For YScN2 (P3m1), the mean nearest-neighbour distance depends on the biaxial strain in the (0001) plane. We look for the setting that gives 2.346 Å, within 0.002 Å, using PBEsol in VASP. The available settings are limited to -1, 0, +1 and +2 %. Other settings cannot be computed.

At 0 %, the starting point, the value comes out as 2.320 Å. Here the result is too low. Since stretching a crystal usually moves its atoms apart, we can tell where to look rather than guess. The next run uses +1 %, and it yields 2.332 Å. Drawing a straight line through the last two results, we expect the target near +2.2 %. We run at +2 %, the closest setting available, and obtain 2.345 Å. That value is near enough to the target, so we stop after three runs.